This page tracks a search for the share of Si replaced by Ge that brings the density of Si3N4 (I-43d) to 5.8 g/cm³ within 0.1 g/cm³, with each run done in the unnamed code at the PBEsol level. Because runs can only be done at 0, 16.7, 66.7, 83.3 and 100 %, the question has to be settled at one of these settings.

The first run, at 83.3 %, gives 5.4 g/cm³. This is too low, and a single run does not tell us which way to go, so a second run is made at 16.7 %. It gives 3.9 g/cm³. That was the wrong direction. Going back to the other side, at 100 %, gives 5.8 g/cm³. This meets the tolerance, and the search is finished.

Here is the full list of runs from this page, kept in the order we ran them.

```
share replaced (%)  density (g/cm³)
83.3                            5.4
16.7                            3.9
100                             5.8
```